The question was what biaxial strain in the (0001) plane brings the density of Zn2CdHgS4 (P3m1) to 5.291 g/cm³, give or take 0.010 g/cm³. I searched for the answer with PBEsol in CP2K. Of all the settings, only -1.2, 0, +1.2 and +2.4 % are open to me for runs.

My first run, at 0 %, gave 5.324 g/cm³.

The value so far was too high. Since stretching a crystal usually lowers its density, I knew which side to go to, and the next run at +2.4 % gave 5.173 g/cm³.

The results at 0 % and +2.4 % enclose the target, and a run at +1.2 % between them gave 5.251 g/cm³.

I could not find a setting within the tolerance. The target, 5.291 g/cm³, lies between what I got for 0 % and for +1.2 %, which are next to each other in the list. 0 % is closer, with 5.324 g/cm³, and linear interpolation suggests the target would be reached near +0.5 %.